**The bulk modulus of crystals that contain silicon and the selection of a candidate**

The question here is which of 16 crystals that contain silicon has a bulk modulus of 140.04 GPa, within 7.00 GPa. The bulk modulus is calculated for one candidate at a time with PBE in CP2K. Values of the formation energy, known from earlier calculations, are collected below for all candidates.

\begin{tabular}{lrr}
\hline
candidate & structure & formation energy (eV/atom) \\
\hline
VNiSi & half-Heusler & -0.33 \\
SiPb3 & R3m & 0.38 \\
WSiAs & P4/nmm & -0.04 \\
FeSi2 & fluorite & -0.19 \\
ZnSiO3 & Pnma & -1.97 \\
Hf2SiC & P4/mmm & -0.44 \\
Nb2CrSi6 & C222 & -0.41 \\
WSiC2 & P6\_3mc & 0.28 \\
Si2GeSn & Fmm2 & 0.20 \\
HfTi2TaSi4Ge4 & C222 & -0.41 \\
Si5Ge6Sn & C2 & 0.07 \\
SiSnC2 & P3m1 & 0.50 \\
SiPbC2 & I-42d & 0.64 \\
SiGe & P3m1 & 0.03 \\
PtSi & rock salt & -0.29 \\
SiSn3O8 & R-3 & -1.55 \\
\hline
\end{tabular}

As earlier results for crystals that contain silicon show, those with a higher formation energy tend to have a lower bulk modulus, which serves as a guide in choosing candidates.

First, SiSnC2 is calculated, giving a bulk modulus of 152.34 GPa. With the value too high, SiPbC2 follows, having a higher formation energy of 0.64 eV/atom. It gives 141.55 GPa. This crystal is therefore the one that was sought.